The search covers 14 crystals that contain yttrium. The goal is a band gap of 1.139 eV, within 0.200 eV. Each candidate is calculated in turn with HSE06 in VASP. Earlier calculations provide the mean nearest-neighbour distance of every candidate. The table shows them.

| candidate | structure | mean nearest-neighbour distance (Å) |
|---|---|---|
| YCuO2 | P6_3/mmc | 1.9383 |
| YMgNO | P4/mmm | 2.2488 |
| YTe | rock salt | 3.0651 |
| YAlIn2N4 | Cmmm | 2.1975 |
| YAsO3 | R3m | 1.8728 |
| YScAlInN4 | P2/m | 2.1985 |
| LaY2Sc3O9 | Cm | 2.1336 |
| LaYSi2O7 | C2/c | 1.7500 |
| YAl2InN4 | P2/m | 2.1370 |
| YAs | rock salt | 2.9038 |
| YO | rock salt | 2.3868 |
| YAl2Cu3O6 | C2/m | 1.8973 |
| LiYRhSb | F-43m | 2.8527 |
| YGaN2 | R-3m | 2.2498 |

The candidates are crystals that contain yttrium. In earlier results for such crystals, a larger mean nearest-neighbour distance mostly went with a smaller band gap. This rule guides the search. The first calculation, for YAsO3, gives 5.579 eV. The result is above the target, so a crystal with a larger mean nearest-neighbour distance comes next. This is LiYRhSb, with 2.8527 Å. Its result is 1.085 eV. This is the crystal sought. The search took two runs.